# Effective hole mass as a selection criterion for crystals that contain yttrium

Problem: from 10 crystals that contain yttrium, find a crystal with an effective hole mass of 1.310 mₑ (tolerance 0.070 mₑ). The effective hole mass is computed with LDA in VASP for one candidate at a time. All calculations used structures previously relaxed with PBEsol. The table below gives the band gap of every candidate, taken from earlier calculations.

| candidate | band gap (eV) |
|---|---|
| Y4S3O3 (Pnc2) | 2.4 |
| YScAg2H8 (I-4) | 0.8 |
| LaYBe2O5 (Cc) | 4.4 |
| YOF (R-3m) | 4.9 |
| LaYTa2O8 (P2) | 3.8 |
| Y2GeS4 (I-4m2) | 1.0 |
| Ba3Y2O6 (I4/mmm) | 2.5 |
| YScSi2O7 (C2) | 4.7 |
| YTaO4 (P-4m2) | 2.3 |
| LaYAl2O6 (I-42m) | 3.6 |

Earlier results for crystals that contain yttrium show that those with a larger band gap mostly have a larger effective hole mass. This guides the choice of candidates.

1. For YScSi2O7, chosen first, the result is 2.304 mₑ.
2. The value is too high. Moving to a smaller band gap, we calculate Ba3Y2O6, whose band gap is 2.5 eV, and obtain 1.414 mₑ.
3. A linear estimate places the target near a band gap of 2.2 eV. The next candidate is YTaO4 (2.3 eV), the closest of those remaining, with a result of 1.358 mₑ.

The search ends here after three runs: this crystal meets the target.